Which biaxial strain in the (0001) plane gives Na2TaNbO6 (R3) the wanted mean nearest-neighbour distance

For Na2TaNbO6 (R3), we look for the biaxial strain in the (0001) plane at which the mean nearest-neighbour distance equals 2.009 Å to within 0.002 Å. Each run uses PBE in VASP. We can run the calculation at -2, -1, 0, +1 and +2 %, but not at any other setting.

Starting from 0 %, the calculation returns 2.012 Å. The value so far is too high. Since stretching a crystal usually moves its atoms apart, the next run moves to -1 %. It gives 2.004 Å. No setting meets the tolerance. The target of 2.009 Å lies between the results for -1 % and 0 %, which are neighbouring settings, but neither is close enough. The nearer one is 0 %, with 2.012 Å. A straight line between the two results reaches the target at about -0.4 %.